### Target ionisation energy among films with (11-20) faces

The aim is to find, among 10 films with (11-20) faces, a crystal whose ionisation energy is 5.13 eV within 0.09 eV. Each candidate is calculated in turn with LDA in SIESTA 5.4.2. All crystal structures had previously been relaxed using PBE. The band gap of each candidate is known from earlier calculations. The values are listed below.

| candidate | crystal structure | film | band gap (eV) |
|---|---|---|---|
| CaHfPN(11-20) | R3m | 3.5 Å | 1.8 |
| SrTiNi2Sb2(11-20) | R3m | 4.3 Å | 0.4 |
| SiGeSn2(11-20) | P3m1 | 4.3 Å, H-capped | 2.2 |
| CaGaGeH(11-20) | P3m1 | 8.3 Å | 0.6 |
| Sc3InN4(11-20) | R-3m | 8.1 Å | 0.4 |
| InAs(11-20) | wurtzite | 4.4 Å | 1.8 |
| K4BeAsP(11-20) | R3m | 8.5 Å | 0.2 |
| Al2InP2N(11-20) | P3m1 | 7.5 Å | 1.2 |
| ZnGeN2(11-20) | R3m | 4.8 Å | 0.5 |
| ZnGeO3(11-20) | R-3 | 10.1 Å | 1.6 |

For films with (11-20) faces, earlier results link the band gap to the ionisation energy. Those with a larger band gap mostly have a higher ionisation energy. The search makes use of this trend. For ZnGeO3(11-20), the first candidate, the ionisation energy is 7.54 eV. Since the value is too high, SrTiNi2Sb2(11-20) is taken next for its smaller band gap of 0.4 eV. The result is 3.53 eV. Since the value is too low, Al2InP2N(11-20) is taken next for its larger band gap of 1.2 eV. The result is 5.39 eV. This result is too high, so the next candidate should have a smaller band gap. It is CaGaGeH(11-20), with a band gap of 0.6 eV, and gives 4.24 eV. The search ended without a match after four runs. Based on the results so far and the search rule, the sought crystal should have a band gap between 0.6 eV and 1.2 eV. None of the untried candidates falls in this range. The closest result was that of Al2InP2N(11-20), with 5.39 eV.